The goal is to find the pressure at which the lattice parameter c for TaGeSnC (P3m1) comes to 15.3195 Å, within 0.0100 Å. I ran PET-MAD-S 1.6 calculations in UPET at several settings. We can only run at 0, 3, 6 and 12 GPa, which means the closest match among those is the best we can report.

The first setting tried is 0 GPa, which gives 15.4937 Å. The current value is too high, and pressure usually shortens the lattice parameters. That makes 6 GPa the sensible next step. It gave 15.3180 Å. This one is inside the tolerance, which ends the search. For exactly 15.3195 Å, interpolation between runs gives a setting of about 5.95 GPa.